## Choice of the thickness of a hydrogen-capped film with (11-20) faces for a given band gap of Ge3Sn (P3m1)

Calculations with r2SCAN in the unnamed code are used to find at which thickness of a hydrogen-capped film with (11-20) faces the band gap of Ge3Sn (P3m1) comes to 1.03 eV, within 0.09 eV. The geometries used here come from a prior PBEsol relaxation. The available settings are 4.2, 6.2, 8.3 and 10.4 Å. No other settings can be run.

A first calculation at 6.2 Å yields 2.04 eV. Too high. A second run at 4.2 Å is needed to see the trend. It gives 2.83 eV. Wrong direction. The next setting is 8.3 Å, on the other side, which gives 1.40 eV. That moved toward the target but fell short. At 10.4 Å, further on, the result is 1.07 eV. That is close enough to 1.03 eV. No further runs are needed.